We search for the biaxial strain in the (001) plane that brings the volume per atom of BaS (rock salt) to 32.1 Å³ within 0.1 Å³, using PBEsol in Quantum ESPRESSO. The setup permits calculations at 0, +0.5, +1 and +1.5 % and at no other settings.

A first calculation at 0 % returns 31.9 Å³. The current result is too low, and stretching a crystal usually gives it more volume. The search therefore tries +0.5 % next and obtains 32.1 Å³. This meets the target: +0.5 % gives 32.1 Å³, after two runs.